We used the unnamed code with PBE to work out which strain along [11-20] under uniaxial stress gave WN (WC type) a uniaxial stress of 5.919 GPa, allowing 0.700 GPa either way. Only the settings -1.5, -0.75, +0.75 and +1.5 % are admissible for the calculations.

We started at -1.5 % and got -7.970 GPa.
Since more stretching needs more tensile stress, and our value was too low, we went to -0.75 % next. It came out at -3.884 GPa.
From the last two runs, a linear estimate gave about +1.05 %. We could not run exactly there, so we took +0.75 % and got 3.730 GPa.
Joining the last two results with a straight line pointed to about +1.18 % for the target. The run at +1.5 %, the nearest available setting, gave 7.428 GPa.
The target, 5.919 GPa, fell between the results for +0.75 % and +1.5 %, two settings right next to each other. Neither result was close enough, so the search stopped there. The best we had was +1.5 %, at 7.428 GPa. Interpolating linearly, we estimated that the target lay at about +1.19 %.